Using PBE in the unnamed code, we calculate the ionisation energy of 9 films that contain aluminium one at a time until we find one that reaches 4.5 eV within 0.1 eV. The following table summarises the mean nearest-neighbour distance for all candidates, as obtained in earlier calculations.

| candidate | crystal structure | film | mean nearest-neighbour distance (Å) |
|---|---|---|---|
| AlInBiAs(11-20) | R3m | 15.6 Å | 2.60 |
| MgAlInO4(11-20) | R3m | 8.3 Å | 1.93 |
| Al2InN3(11-20) | P3m1 | 6.5 Å | 1.88 |
| Al2Ga3SbAs4(010) | Imm2 | 4.1 Å | 2.45 |
| AlGa2P3(010) | Imm2 | 5.8 Å | 2.36 |
| AlB2P3(110) | Cmc2_1 | 15.5 Å | 2.03 |
| AlGa2AsP2(11-20) | P3m1 | 7.9 Å | 2.37 |
| AlGaAsN(11-20) | P3m1 | 3.6 Å | 1.97 |
| AlInO3(11-20) | R3m | 8.2 Å | 1.90 |

Among films that contain aluminium, a larger mean nearest-neighbour distance has mostly gone together with a lower ionisation energy in earlier results. We use this trend to decide which candidate to try next.

We start with AlGa2AsP2(11-20), whose ionisation energy comes out as 5.4 eV. This is too high, so a crystal with a larger mean nearest-neighbour distance is chosen next: AlInBiAs(11-20), with a mean nearest-neighbour distance of 2.60 Å. It gives 4.5 eV. With 4.5 eV, AlInBiAs(11-20) meets the target of 4.5 eV, after two runs in all.